The goal here is to find, among 11 crystals of space group Cmmm, one with a density of 5.2 g/cm³, within 0.2 g/cm³. Candidates were calculated one after another with PBEsol in VASP 6.6.1. We already know the mean atomic mass for all candidates, as shown below.

```
candidate  mean atomic mass (u)
Mn3GaCo4                     59
ScV2Ni2N5                    33
TiSn3O8                      44
TiGeO4                       31
TiNbAl6                      38
W2SeS6O3                     57
In3Ni2Pd                     95
Fe4Co3Ni                     57
SiTeO4                       37
NaMnH4                       14
Zn3SnS4                      55
```

Earlier data on crystals of space group Cmmm point the way here. Those with a higher mean atomic mass mostly show a higher density.

Starting with Mn3GaCo4, the calculated density is 8.8 g/cm³. Since the value is too high, the next candidate should have a lower mean atomic mass. That is TiGeO4, at 31 u, and it yields 5.1 g/cm³. This crystal is the one we were looking for, so the search stops here.